A target Debye temperature among crystals of space group Cm

Among 17 crystals of space group Cm, we look for one with a Debye temperature of 310.7 K, to within 10.0 K. Calculations use PBEsol in the unnamed code, one candidate per run. The table below lists the mean nearest-neighbour distance for each candidate, taken from earlier calculations.

| candidate | mean nearest-neighbour distance (Å) |
|---|---|
| ScAl2In3N6 | 1.98 |
| AlGaInN3 | 1.94 |
| GaSb3P4 | 2.54 |
| Mg2Zr3TiO10 | 1.98 |
| Zn3Ga3Sb2AsS3 | 2.40 |
| Zn3Ga3SbAs2S3 | 2.38 |
| ZnInCuSe3 | 2.43 |
| Al5Ga3As4P4 | 2.36 |
| Al3GaGeSb2Te | 2.54 |
| Sc3GaP4 | 2.46 |
| WMoSiGe3 | 2.64 |
| Sn4Se5S3 | 2.63 |
| Al2Ga3InSb6 | 2.66 |
| Ge2SnTe2Se | 2.79 |
| Ga3InO6 | 1.88 |
| Cd6SeS5 | 2.53 |
| GaIn4Sb3As2 | 2.65 |

We choose candidates with one rule in mind: in earlier results for crystals of space group Cm, those with a larger mean nearest-neighbour distance mostly had a lower Debye temperature.

For AlGaInN3, the first crystal calculated, the Debye temperature is 564.5 K. That result is too high, so a crystal with a larger mean nearest-neighbour distance comes next: GaSb3P4, whose mean nearest-neighbour distance is 2.54 Å. It gives 273.6 K. The linear estimate from the last two results points to a mean nearest-neighbour distance near 2.46 Å. The nearest remaining crystal is Sc3GaP4 (2.46 Å), which gives 194.6 K. Sc3GaP4 does not follow the rule of thumb: its result lies further from the target. Other things besides the mean nearest-neighbour distance matter, and the search continues. Because the result is too low, Zn3Ga3SbAs2S3 is calculated next. Its mean nearest-neighbour distance of 2.38 Å is smaller, and it yields 323.2 K. A linear estimate based on the last two results gives a mean nearest-neighbour distance of about 2.39 Å. The closest remaining candidate, Zn3Ga3Sb2AsS3 with 2.40 Å, gives 304.4 K. That matches the target within the tolerance. This crystal is the one we were looking for.